# Screening films with (010) faces by ionisation energy

Candidates from a set of 12 films with (010) faces are calculated one at a time with LDA in GPAW, until one shows an ionisation energy of 5.16 eV within 0.10 eV. A relaxation with PBEsol provides the crystal structures used here.

For each candidate, the band gap is known from earlier calculations and appears in the table below.

<table>
<tr><th>candidate</th><th>crystal structure</th><th>film</th><th>band gap (eV)</th></tr>
<tr><td>Li4BrCl3(010)</td><td>C2/m</td><td>9.1 Å</td><td>4.58</td></tr>
<tr><td>Bi4Te3S3(010)</td><td>Cm</td><td>8.4 Å</td><td>0.84</td></tr>
<tr><td>GaHO2(010)</td><td>Pnma</td><td>6.0 Å</td><td>2.89</td></tr>
<tr><td>MgZn2CdTe4(010)</td><td>Cm</td><td>4.4 Å</td><td>2.48</td></tr>
<tr><td>Ga3InSb2AsP(010)</td><td>Cm</td><td>8.4 Å</td><td>0.90</td></tr>
<tr><td>Ge2N2O(010)</td><td>Cmc2_1</td><td>5.8 Å</td><td>1.69</td></tr>
<tr><td>MgSnO2(010)</td><td>P2_1/m</td><td>7.0 Å</td><td>1.70</td></tr>
<tr><td>Si2GeN4(010)</td><td>P2_1/m</td><td>7.4 Å</td><td>0.95</td></tr>
<tr><td>ZrTiPb2O6(010)</td><td>Amm2</td><td>4.0 Å</td><td>1.11</td></tr>
<tr><td>HfO2(010)</td><td>P2_12_12</td><td>5.1 Å</td><td>3.03</td></tr>
<tr><td>TiGeO4(010)</td><td>Cmmm</td><td>12.9 Å</td><td>1.27</td></tr>
<tr><td>In2SbAs(010)</td><td>Cm</td><td>20.1 Å</td><td>0.27</td></tr>
</table>

Earlier results for films with (010) faces show that those with a larger band gap mostly have a higher ionisation energy, and this trend guides the choice among the candidates.

The search begins with Ge2N2O(010), which yields 6.56 eV.

To bring the value down, we select In2SbAs(010), whose band gap of 0.27 eV is smaller, and obtain 4.71 eV.

The last two results place the target at a band gap of about 0.62 eV on a straight line. Nearest among the remaining crystals is Bi4Te3S3(010) (0.84 eV), which gave 4.84 eV.

Since the result is too low, the next candidate has a larger band gap. For ZrTiPb2O6(010) (1.11 eV), we obtain 5.18 eV.

This crystal is the one sought, and the search ends.